# A worked search: the transverse speed of sound of crystals of 5 elements

In this example we had 12 crystals of 5 elements and wanted to find one with a transverse speed of sound of 1.5 km/s, within 0.1 km/s. We calculated the transverse speed of sound with MACE-MPA-0 in MACE 0.3.16, one candidate at a time. The mean nearest-neighbour distance of each candidate was already known from earlier calculations. We listed these values in the table below.

| candidate | structure | mean nearest-neighbour distance (Å) |
|---|---|---|
| MgZnCdTeSe2 | Cmc2_1 | 2.597 |
| Mg5ZnAl3GaO12 | Cm | 1.946 |
| Na4MgZnSi2O8 | P1 | 1.860 |
| Cs2Y2Hg2Se3S3 | Cm | 2.793 |
| ZrHfSiSnO8 | Pmm2 | 1.858 |
| AlCdCuHgSe4 | I-4 | 2.506 |
| MgGa2In2CdO8 | Cm | 2.035 |
| LaY2ScSi4O14 | C2 | 1.752 |
| TiNbSiGeO8 | I-4m2 | 1.765 |
| ZrHfTiGeO8 | I-4 | 1.886 |
| CsRbK2Nb4O12 | I4/mmm | 2.216 |
| MgCdSi4Sn2O12 | C2 | 1.760 |

Our choice was guided by earlier results for crystals of 5 elements. In those, a larger mean nearest-neighbour distance had mostly come with a lower transverse speed of sound.

1. The search started with MgGa2In2CdO8. The calculation gave 2.8 km/s.
2. This was too high, so next we chose a crystal with a larger mean nearest-neighbour distance: AlCdCuHgSe4, whose mean nearest-neighbour distance is 2.506 Å. It gave 1.7 km/s.
3. From a linear estimate through the last two points, the target lay near a mean nearest-neighbour distance of 2.592 Å. The nearest candidate left was MgZnCdTeSe2, with 2.597 Å. Its result was 2.0 km/s.
4. With MgZnCdTeSe2 the value went the wrong way, even though the rule of thumb said otherwise. The mean nearest-neighbour distance was clearly not the only factor. We kept searching. We were above the target. Following the rule of thumb, we tried Cs2Y2Hg2Se3S3, whose mean nearest-neighbour distance of 2.793 Å is larger. The result was 1.5 km/s.

That was close enough, and we had found the crystal we were after.